Among 10 crystals that contain gallium, we look for a formation energy of -0.55 eV/atom, within 0.03 eV/atom, by computing one candidate at a time with PBE in VASP.

Earlier calculations provide the mean nearest-neighbour distance of each candidate, listed in the following table.

| candidate | structure | mean nearest-neighbour distance (Å) |
|---|---|---|
| YScAlGaN4 | P2/m | 2.09 |
| Y2Sc3GaN6 | Cm | 2.23 |
| AlGa2N3 | P-3m1 | 2.09 |
| Al8GaInP10 | Pm | 2.39 |
| Al3Ga5As8 | Cm | 2.48 |
| Al3Ga2InAs6 | P31m | 2.50 |
| Al2Ga3InN6 | P3m1 | 1.95 |
| Ga6InSb4As3 | R3m | 2.59 |
| AlGa2In9As12 | Cm | 2.60 |
| MnAlGa2 | Heusler | 2.78 |

Earlier results for crystals that contain gallium show that those with a larger mean nearest-neighbour distance mostly have a higher formation energy, and this guides the choice of candidates.

1. The first candidate is Al3Ga2InAs6, whose formation energy comes out at -0.39 eV/atom.
2. The result lies above the target, which points to Al8GaInP10 with its smaller mean nearest-neighbour distance of 2.39 Å. It yields -0.56 eV/atom.

The value matches the target of -0.55 eV/atom within the tolerance, so this crystal ends the search after two runs.